### Setting pressure to reach a chosen lattice parameter a in LiZnSb (P6_3mc)

This brief records a search for the pressure that brings the lattice parameter a of LiZnSb (P6_3mc) to 4.38 Å, to within 0.01 Å, using r2SCAN as implemented in VASP. Calculations are available only at the following settings: 0, 1.5, 3 and 6 GPa.

The run at 0 GPa returns 4.42 Å.

At this stage the result is too high. It is known that pressure usually shortens the lattice parameters. The search therefore moves to 1.5 GPa, where the value is 4.38 Å.

This lies within the tolerance, and the search ends here.